Adjustment of biaxial strain in the (0001) plane to meet a band gap specification for Al2AsP (P3m1)

The task is to locate the biaxial strain in the (0001) plane at which Al2AsP (P3m1) reaches a band gap of 1.683 eV, with a tolerance of 0.010 eV. Calculations were done with PBE in VASP. Runs are available only at 0, +1.2, +2.4 and +3.6 %.

First, at 0 %: 1.709 eV. Too high at the extreme setting means every candidate left lies on one side of it. The next run uses +1.2 % and returns 1.681 eV. The result meets the target (1.683 eV) within tolerance. Search complete. An exact value of 1.683 eV would correspond to roughly +1.11 %, interpolated between runs.